Using r2SCAN in the unnamed plane-wave code, we searched for the pressure that brings the lattice parameter a of KLaHf2O6 (Fm-3m) to 8.17 Å, with a tolerance of 0.01 Å. Only the settings 0, 3, 6, 9 and 12 GPa were available for runs, and no values between them have been computed.

A first run at 12 GPa yielded 8.06 Å.

The value obtained so far was too low, and since pressure usually shortens the lattice parameters, the search moved to 6 GPa, which gave 8.13 Å.

Drawing a straight line through the two most recent results puts the target near 2.6 GPa. We therefore chose 3 GPa, which is as close as the settings allow, and found 8.17 Å.

This lies within the tolerance, so the search ended here after three runs.